# Matching a wanted electron affinity within films with (001) faces

This section describes a search over 11 films with (001) faces. The target is an electron affinity of 3.9 eV, with a tolerance of 0.2 eV, and each electron affinity is computed with PBE in GPAW, one candidate at a time. From earlier calculations, the mean nearest-neighbour distance of each candidate is already known. The values are listed below.

| candidate | crystal structure | film | mean nearest-neighbour distance (Å) |
|---|---|---|---|
| ScTaO4(001) | P2/c | 5.1 Å | 1.91 |
| LiCl(001) | rock salt | 12.9 Å | 2.52 |
| CsCl(001) | rock salt | 10.6 Å | 3.51 |
| HfNF(001) | P-1 | 5.3 Å | 2.03 |
| GeO2(001) | P4_2/mnm | 5.8 Å | 1.83 |
| PbS(001) | rock salt | 15.0 Å | 2.85 |
| SrSnO3(001) | Pnma | 8.7 Å | 2.13 |
| TlBr(001) | rock salt | 13.5 Å | 3.19 |
| AlInO3(001) | C2/m | 17.6 Å | 1.85 |
| NaMgAs(001) | P4/nmm | 21.6 Å | 2.83 |
| CsAlBr4(001) | Pnma | 10.3 Å | 2.58 |

In films with (001) faces, as earlier results show, the electron affinity mostly decreases as the mean nearest-neighbour distance becomes larger. This served as our guide in the search.

For HfNF(001), the first candidate, the calculated electron affinity is 2.9 eV.

To bring the value up, we take GeO2(001), which has a smaller mean nearest-neighbour distance (1.83 Å). This gives 5.8 eV.

A linear estimate from the last two results gives a mean nearest-neighbour distance of about 1.96 Å. The closest remaining candidate is ScTaO4(001), at 1.91 Å. It gives 3.9 eV.

That matches the target of 3.9 eV, and the search stops after three runs.